Finding the biaxial strain in the (001) plane at which Pb4Te2SeS (Pmm2) reaches a set density

At which biaxial strain in the (001) plane does the density of Pb4Te2SeS (Pmm2) reach 7.85 g/cm³, within 0.02 g/cm³? We answer this with PBE calculations in the unnamed plane-wave code. We can only run the calculations at -1.6, -0.8, 0, +0.8 and +1.6 %.

The search opens with a run at 0 %, which gives 7.74 g/cm³. Our value is too low, and stretching a crystal usually lowers its density. The search therefore moves to -1.6 %, where we get 7.90 g/cm³. A linear estimate based on the last two runs gives -1.10 %. Next is -0.8 %, the closest available setting, with a result of 7.82 g/cm³. No setting meets the tolerance. The target 7.85 g/cm³ falls between -1.6 % and -0.8 %, two neighbouring settings, and the closer of the two is -0.8 % at 7.82 g/cm³. Interpolating linearly between them gives about -1.10 %.